**Which of the crystals of space group Fm-3m has the wanted effective electron mass**

We look among 8 crystals of space group Fm-3m for one with an effective electron mass of 0.694 mₑ, within 0.020 mₑ. Each candidate is calculated separately with r2SCAN+D3(BJ)-ATM in the unnamed code.

Previous calculations have already given the band gap of all candidates, summarised below.

```
candidate  band gap (eV)
K2TaBiO6             1.2
Ca2ScTaO6            3.7
Sr2ScNbO6            3.3
Sr2HfSiO6            4.9
Ba2TaAlO6            4.1
Cs2SnF6              6.8
Sr2HfGeO6            5.4
Sr2HfSnO6            4.9
```

Earlier results for crystals of space group Fm-3m show that those with a larger band gap mostly have a larger effective electron mass. We use this to decide which candidate to try next.

1. The first calculation, for Sr2HfSnO6, gives 0.359 mₑ.
2. As the value falls short of the target, the next candidate is chosen with a larger band gap. This is Cs2SnF6 (6.8 eV), which yields 0.691 mₑ.

So this is the crystal we were looking for.